# Finding a crystal with a given maximum gap near the Fermi level among antimony-doped crystals that contain phosphorus

There are 9 antimony-doped crystals that contain phosphorus to choose from. The aim is a maximum gap near the Fermi level of 0.97 eV, within 0.04 eV. Candidates are calculated one after the other with r2SCAN in VASP 6.6.1.

Earlier calculations give the change in volume per atom for every candidate. The following table lists them.

| candidate | crystal structure | defect | change in volume (%) |
|---|---|---|---|
| AlGa4As4P | R3m | Sb-doped, cell of 30 atoms | 1.7 |
| AlGa2As2P | Imm2 | Sb-doped, cell of 30 atoms | 1.7 |
| Al4As3P | Pmm2 | Sb-doped, cell of 32 atoms | 1.6 |
| BP | wurtzite | Sb-doped, cell of 72 atoms | 1.4 |
| In2AsP | Pmn2_1 | Sb-doped, cell of 32 atoms | 1.4 |
| CdSnP2 | I-42d | Sb-doped, cell of 32 atoms | 0.9 |
| Al2GaIn2P5 | R3m | Sb-doped, cell of 30 atoms | 2.3 |
| Sr2ZnBiP | P2_1/m | Sb-doped, cell of 30 atoms | -0.5 |
| Ag3PS4 | Pmn2_1 | Sb-doped, cell of 32 atoms | 1.4 |

Earlier results suggest a rule that holds for antimony-doped crystals that contain phosphorus. Where the change in volume per atom is larger, the maximum gap near the Fermi level is mostly larger as well. We follow this rule in choosing candidates.

The starting candidate is Sb-doped Sr2ZnBiP. The value obtained is 0.63 eV.

Too low. We move to a larger change in volume per atom and select Sb-doped CdSnP2, with 0.9 %. There the value is 0.52 eV.

This result for Sb-doped CdSnP2 runs against the rule of thumb. Other factors besides the change in volume per atom play a part. The search proceeds. A candidate with a larger change in volume per atom should bring the value up. The next one is Sb-doped AlGa4As4P, whose change in volume per atom is 1.7 %, and it gives 0.96 eV.

This crystal meets the requirement, and the search ends.